Among 13 crystals of space group R3m, we are looking for a maximum zone-centre phonon frequency without LO shift of 297 cm⁻¹, within 20 cm⁻¹, calculating one candidate after another with MACE-MPA-0 in MACE 0.3.16.

For each candidate, the bulk modulus is known from calculations done before. The values are:

| candidate | bulk modulus (GPa) |
|---|---|
| Ga2In2Sb3N | 50.16 |
| Mg2ZnCdTe4 | 36.61 |
| SrNb3C6 | 157.77 |
| TaCoSi2Ge2 | 142.56 |
| Ga2B2Sb3P | 70.54 |
| Bi5Sb3 | 32.17 |
| Co2Cu4Pt | 154.06 |
| Zn3Ga2O6 | 150.56 |
| TiV2Si2C5 | 196.64 |
| Zr2Hf2C3N | 269.06 |
| Cd2Pb3SeS4 | 53.31 |
| CdGeN2 | 115.80 |
| Al3Ga2AsP4 | 87.93 |

Previous calculations on crystals of space group R3m show a pattern: where the bulk modulus is higher, the maximum zone-centre phonon frequency without LO shift is mostly higher as well. This steers our choice.

The first candidate is CdGeN2, and it gives 737 cm⁻¹.

Too high. Going to a lower bulk modulus, we tried Bi5Sb3 (32.17 GPa) and got 130 cm⁻¹.

A linear estimate from the last two results points to a bulk modulus near 55.18 GPa. The nearest remaining candidate is Cd2Pb3SeS4 (53.31 GPa), which gives 254 cm⁻¹.

The straight line through the last two results reaches the target at a bulk modulus of about 60.64 GPa, so Ga2B2Sb3P, with 70.54 GPa, is next. It comes out at 463 cm⁻¹.

Here is where things stand: no remaining candidate has a bulk modulus between 53.31 GPa and 70.54 GPa, which is the window the results and the search rule point to. The nearest value we found was 254 cm⁻¹, for Cd2Pb3SeS4. That closes the search.